# Which share of C replaced by Si gives KLaC2O6 (Pmn2_1) the wanted volume per atom

I want the share of C replaced by Si at which KLaC2O6 (Pmn2_1) has a volume per atom of 16.52 Å³, to within 0.10 Å³. To find it, I run SevenNet-0 calculations in SevenNet. Runs are only possible at 0, 25, 75 and 100 %.

Starting at 0 %, I get 14.33 Å³.

Starting from the extreme setting gave a value that is too low, so I move inward to 25 %. The result is 14.73 Å³.

Still not far enough. I move on to 75 % and obtain 16.06 Å³.

A straight line through the last two runs reaches the target at about 92 %. The nearest available setting is 100 %, which gives 16.54 Å³.

With this I have met the target of 16.52 Å³ after four runs.